Matching a required substitution energy within sulfur-doped crystals that contain nitrogen

We search 9 sulfur-doped crystals that contain nitrogen for one with a substitution energy of 2.12 eV to within 0.07 eV, computing each candidate in turn with MACE-MPA-0 in MACE 0.3.16. The candidates and their distance to the site's neighbours, as obtained in earlier calculations, are:

| candidate | crystal structure | defect | mean distance to neighbours (Å) |
|---|---|---|---|
| Ti2InN | P6_3/mmc | S-doped, cell of 32 atoms | 2.2895 |
| ZrNbN2 | P-6m2 | S-doped, cell of 36 atoms | 2.4180 |
| GaB2N3 | Imm2 | S-doped, cell of 30 atoms | 1.9144 |
| Si5GeN8 | I-4 | S-doped, cell of 28 atoms | 2.1372 |
| ZrTaCN | P4/mmm | S-doped, cell of 32 atoms | 2.4158 |
| Ti4C3N | Pm-3m | S-doped, cell of 32 atoms | 2.3233 |
| Ta4N5 | I4/m | S-doped, cell of 36 atoms | 2.4244 |
| Zr2HfTiN2 | Amm2 | S-doped, cell of 24 atoms | 2.4204 |
| Zr3CN | R3c | S-doped, cell of 30 atoms | 2.4739 |

For sulfur-doped crystals that contain nitrogen, a lower substitution energy has mostly been found together with a larger distance to the site's neighbours, and the selection relies on this. The search begins with S-doped Ti4C3N. Its calculated substitution energy is 1.53 eV. Too low: the next candidate needs a smaller distance to the site's neighbours. S-doped Si5GeN8, at 2.1372 Å, yields 3.01 eV. The last two results, joined by a straight line, point to a distance to the site's neighbours of roughly 2.2491 Å. S-doped Ti2InN, with 2.2895 Å, is nearest among those left and returns 2.08 eV. With the target of 2.12 eV met, this crystal is the one sought, found after three runs.